We search 13 crystals of space group I2_12_12_1 for an effective electron mass of 0.33 mₑ, allowing 0.02 mₑ. The candidates are calculated one after another with HSE06, using VASP. The table below lists the band gap of every candidate, taken from earlier calculations.

| candidate | band gap (eV) |
|---|---|
| MgSnAsP | 1.710 |
| ZnSiSbP | 1.110 |
| AlAuSeS | 1.655 |
| MgSnBiP | 0.472 |
| MgZnC2N4 | 5.057 |
| SbNO | 2.598 |
| ZnSiBiSb | 0.407 |
| LiGaSeS | 3.688 |
| MgSnSbP | 1.082 |
| ZnSiSbAs | 1.066 |
| AlAgSeS | 2.697 |
| ZnSnAsP | 1.179 |
| MgSiSbAs | 1.277 |

Earlier results for crystals of space group I2_12_12_1 show that those with a larger band gap mostly have a larger effective electron mass. This guides the choice.

The search starts with MgSnBiP, which gives 0.06 mₑ.

Since the value is too low, we choose SbNO, whose band gap is larger, at 2.598 eV. Its result is 0.46 mₑ.

The linear estimate from the last two results is a band gap of about 1.907 eV. Of the crystals left, MgSnAsP, at 1.710 eV, is nearest, and it gives 0.12 mₑ.

We can now state the result of the search. Based on what has been computed and on the rule that directed the choices, the band gap we are looking for lies between 1.710 eV and 2.598 eV. No untried candidate falls within these limits. The closest result remains that of SbNO, at 0.46 mₑ.